Search for a specified formation energy among crystals that contain lanthanum

The objective is to find, among 14 crystals that contain lanthanum, a crystal whose formation energy is −0.77 eV/atom within 0.10 eV/atom. Each candidate is calculated separately with PBEsol in SIESTA. The mean atomic masses of the candidates are known beforehand and are tabulated below.

```json
[
  {"candidate": "La2Au4HgGe", "structure": "R-3m", "mean atomic mass (u)": 167.37},
  {"candidate": "KLaRu2O6", "structure": "Amm2", "mean atomic mass (u)": 47.61},
  {"candidate": "LaAl4", "structure": "I4/mmm", "mean atomic mass (u)": 49.37},
  {"candidate": "La2ZrZnO6", "structure": "Fm-3m", "mean atomic mass (u)": 53.04},
  {"candidate": "LaPt2", "structure": "cubic Laves", "mean atomic mass (u)": 176.36},
  {"candidate": "KLaZr2O6", "structure": "I-42m", "mean atomic mass (u)": 45.64},
  {"candidate": "LaV2BiO6", "structure": "R32", "mean atomic mass (u)": 54.58},
  {"candidate": "Ba2LaTaO6", "structure": "R-3", "mean atomic mass (u)": 69.05},
  {"candidate": "LaAgSb2", "structure": "P4/nmm", "mean atomic mass (u)": 122.58},
  {"candidate": "La4B2N5", "structure": "C2/m", "mean atomic mass (u)": 58.84},
  {"candidate": "La2CdPd2", "structure": "P4/mbm", "mean atomic mass (u)": 120.61},
  {"candidate": "LaAu2B2", "structure": "I4/mmm", "mean atomic mass (u)": 110.89},
  {"candidate": "LaY2AlO6", "structure": "P3m1", "mean atomic mass (u)": 43.97},
  {"candidate": "LaFeO3", "structure": "R-3c", "mean atomic mass (u)": 48.55}
]
```

Within crystals that contain lanthanum, earlier results show a higher formation energy for most of those with a higher mean atomic mass. This serves as a guide in choosing among the candidates.

A first calculation, for Ba2LaTaO6, gives −3.31 eV/atom. The result lies below the target, so La2Au4HgGe is taken next because of its higher mean atomic mass of 167.37 u. It gives −0.62 eV/atom. With the result too high, a candidate with a lower mean atomic mass is selected, namely LaAgSb2 at 122.58 u. It yields −0.75 eV/atom. The crystal sought has thus been found after three runs.